**Target effective hole mass: a search among crystals of space group P6_3/mmc**

The question is which of 12 crystals of space group P6_3/mmc has an effective hole mass of 0.62 mₑ, within 0.05 mₑ. We calculate the effective hole mass one candidate at a time with PBE in FLEUR MaX-R8.1. All structures used here come from an earlier relaxation with PBEsol. For each candidate, the minimum direct gap from earlier calculations is listed below.

```
candidate	minimum direct gap (eV)
CsInO2	2.2
Li3P	2.1
Na3P	0.5
LuAlO3	3.9
AlInO3	2.7
LaLuO3	3.3
GaInO3	1.8
Hf2SN2	2.0
KBeSb	1.2
Li3N	2.2
Zr2SN2	1.6
LiNbO2	1.7
```

Within crystals of space group P6_3/mmc, the effective hole mass is mostly larger when the minimum direct gap is larger, based on earlier results. We lean on that here. First up is Li3N, with an effective hole mass of 1.15 mₑ. Too high. Next is Zr2SN2, whose minimum direct gap is smaller at 1.6 eV, and it gives 0.46 mₑ. A straight line through the last two results puts the target at a minimum direct gap of about 1.7 eV. Of the crystals left, LiNbO2 comes nearest, at 1.7 eV, and it gives 0.62 mₑ. So this is the one, and the search ends here.